For TaCoRhRu (Pmmm), the aim is a lattice parameter c of 3.850 Å, within 0.002 Å. The pressure is varied, and each setting is calculated with PET-OMat-S in UPET 0.3.1. The accessible settings are limited to 0, 2.5, 5 and 7.5 GPa.

The initial run is made at 0 GPa and gives 3.864 Å.

So far the value is too high. The relevant fact is that pressure usually shortens the lattice parameters. Accordingly, 2.5 GPa is tried next. Its result is 3.850 Å. This lies within the tolerance of the target, and the search ends.